At what shear strain between [001] and [010] does the mean nearest-neighbour distance of NiAg5Sn2 (Pmm2) come to 2.8094 Å, within 0.0020 Å? Calculations with r2SCAN in VASP answer this. The available settings are limited to 0, +2.25, +4.5 and +6.75 %.

The first calculation is done at 0 %. It comes out at 2.8220 Å.

The first run already used a setting at one end of the range, and its result came out too high. That leaves only the settings on one side, so the next run uses +2.25 %, which gives 2.8094 Å.

This lies within the tolerance around the target of 2.8094 Å, and the search stops after two runs.